The task: among 12 films that contain aluminium, find one with an ionisation energy of 6.34 eV, within 0.10 eV. Each candidate takes a revTPSS calculation in VASP, run one after another. The crystal structures were relaxed beforehand with another method, PBEsol.

From earlier calculations we already know the band gap for each candidate:

\begin{tabular}{lrrr}
\hline
candidate & crystal structure & film & band gap (eV) \\
\hline
Al4Ga3In2N9(010) & – & 14 Å, In at the surface & 0.33 \\
Al2InAs2P(100) & I-4m2 & 8.1 Å & 0.99 \\
AlBP2(11-20) & R3m & 8.8 Å & 0.49 \\
Al2GaN3(010) & – & 14 Å, Al at the surface & 2.37 \\
LiAlO2(001) & P4\_12\_12 & 9.4 Å & 4.00 \\
AlGaInSb3(11-20) & P3m1 & 8.9 Å & 0.71 \\
Al2InAsP2(11-20) & P3m1 & 8.0 Å & 1.24 \\
YAlN2(11-20) & R-3m & 9.6 Å & 1.44 \\
Al3SbAs2(010) & Imm2 & 18.6 Å & 0.52 \\
TaAlO4(100) & C2/m & 11.6 Å & 4.06 \\
InAlN2(110) & P4/mmm & 4.4 Å & 0.23 \\
Al2AsP(11-20) & R3m & 5.9 Å & 0.34 \\
\hline
\end{tabular}

In earlier results for films that contain aluminium, the ionisation energy mostly rises with the band gap, so a larger band gap points to a higher ionisation energy. This guides our choice.

1. The first candidate is Al2InAsP2(11-20), with an ionisation energy of 5.42 eV.
2. The result is below the target, so we move to a larger band gap. The crystal Al2GaN3(010), at 2.37 eV, gives 5.59 eV.
3. This lies below the target. A crystal with a larger band gap comes next, namely LiAlO2(001) (4.00 eV), and the result is 6.32 eV.

That is close enough to the target of 6.34 eV, so this crystal is the answer.